Target: formation energy equal to −2.95 eV/atom within 0.08 eV/atom, among 10 crystals that contain yttrium. Method r2SCAN, code VASP 6.6.1, one candidate per run. The table lists the mean nearest-neighbour distance for each candidate, from previous calculations.

| candidate | mean nearest-neighbour distance (Å) |
|---|---|
| La2YCd3 (P-3m1) | 3.2943 |
| YSc2InN4 (R-3m) | 2.3016 |
| YScTa2O8 (P2) | 1.9676 |
| LaYH2O4 (P-1) | 1.6305 |
| Y3Sc2BN6 (Cm) | 2.0151 |
| KYSn2O6 (Amm2) | 2.1323 |
| YSc5N6 (Cmmm) | 2.2428 |
| Y2Ge2O7 (Fd-3m) | 1.9766 |
| Y3Sc4N7 (R-3m) | 2.3221 |
| YScAl2O6 (P-3m1) | 1.9205 |

Previous results for crystals that contain yttrium say that a larger mean nearest-neighbour distance mostly means a higher formation energy, at least within this group. The search relies on that. Starting with YScAl2O6, the formation energy comes out as −3.58 eV/atom. Below target, so the next candidate has a larger mean nearest-neighbour distance: YSc5N6 at 2.2428 Å. It gives −2.14 eV/atom. A straight line through the last two results puts the target at a mean nearest-neighbour distance of about 2.0615 Å. The closest remaining candidate is Y3Sc2BN6 (2.0151 Å), which gives −1.57 eV/atom. Y3Sc2BN6 breaks the expected trend, which shows that mean nearest-neighbour distance does not account for everything. Since the value is too high, a smaller mean nearest-neighbour distance is needed. YScTa2O8, with 1.9676 Å, gives −3.54 eV/atom. That is below target. Next is Y2Ge2O7, with a larger mean nearest-neighbour distance of 1.9766 Å. Result: −2.91 eV/atom. This crystal meets the target within the tolerance. Total: five runs.